Screening of crystals that contain selenium for a chosen band gap

I wanted to find which of 15 crystals that contain selenium has a band gap of 1.545 eV, within 0.070 eV, calculating the band gap for one candidate at a time with LDA in GPAW with local orbitals. Before these calculations, I relaxed all structures with r2SCAN. Below, each candidate is shown with its mean atomic mass, known in advance.

| candidate | mean atomic mass (u) |
|---|---|
| BeCd5SeS5 (Cm) | 67.5 |
| Al4Cu4Te3SeS4 (P1) | 59.5 |
| Hg2SeS (Pmmn) | 128.1 |
| ZnCdSe2 (Cm) | 83.9 |
| Zn3HgSeS3 (R3m) | 71.5 |
| Mg2SeS (P3m1) | 39.9 |
| Zn2SeS (Pmmn) | 60.4 |
| Mg2SeS (R-3m) | 39.9 |
| InCuSe2 (I-42d) | 84.1 |
| ZnSe (zinc blende) | 72.2 |
| TeSe3 (R-3c) | 91.1 |
| Cd2TeSe (P-4m2) | 107.8 |
| SrBi2Se6 (P-31m) | 108.8 |
| MgZn3SeS3 (R3m) | 49.4 |
| SnSeS (P4/mbm) | 76.6 |

For crystals that contain selenium, earlier results show that a higher mean atomic mass mostly goes with a smaller band gap, and I choose the next candidate on that basis. I started with Cd2TeSe and obtained 0.240 eV. To bring the value up, I picked BeCd5SeS5, with a lower mean atomic mass (67.5 u), and got 0.969 eV. Since the value falls short of the target, I took MgZn3SeS3, whose mean atomic mass is lower at 49.4 u. The result was 1.838 eV. The two latest results, joined by a straight line, point to a mean atomic mass of roughly 55.5 u. I chose Al4Cu4Te3SeS4, whose mean atomic mass of 59.5 u is closest, and got 0.978 eV. I stopped after four runs without finding the crystal. Given the search rule and my results, its mean atomic mass should lie between 49.4 u and 59.5 u, and every untried candidate falls outside that range. The best I reached was 1.838 eV for MgZn3SeS3.